## Status of the search among crystals of space group Pm-3m for a wanted electronic permittivity

My aim is a crystal among 14 crystals of space group Pm-3m with an electronic permittivity of 5.043, give or take 0.200. I run PBEsol calculations in VASP for one candidate after another.

Here are the known values of the band gap for the candidates, taken from earlier calculations.

```json
[
  {"candidate": "Mg3AsH3", "band gap (eV)": 1.858},
  {"candidate": "Na4HCl3", "band gap (eV)": 4.091},
  {"candidate": "Na4IBr3", "band gap (eV)": 3.899},
  {"candidate": "Ba3PbTe4", "band gap (eV)": 1.127},
  {"candidate": "K8TeSe3", "band gap (eV)": 2.071},
  {"candidate": "Mg3BiH3", "band gap (eV)": 1.027},
  {"candidate": "Sr4TeSe3", "band gap (eV)": 1.868},
  {"candidate": "Li8SeS3", "band gap (eV)": 2.916},
  {"candidate": "K4H3Cl", "band gap (eV)": 3.213},
  {"candidate": "Mg4Se3S", "band gap (eV)": 1.888},
  {"candidate": "Mg3CdF8", "band gap (eV)": 4.577},
  {"candidate": "CdPb3F8", "band gap (eV)": 4.101},
  {"candidate": "Li8TeO3", "band gap (eV)": 1.644},
  {"candidate": "Sr3CaS4", "band gap (eV)": 2.246}
]
```

Earlier results for crystals of space group Pm-3m indicate that the electronic permittivity tends to be lower when the band gap is larger, so I chose candidates with this in mind.

The first candidate is Sr4TeSe3, with an electronic permittivity of 5.644.

Since the result is too high, I moved to Sr3CaS4, whose band gap is larger at 2.246 eV. The result is 4.957.

This is the crystal I was looking for, so the search ends after two runs.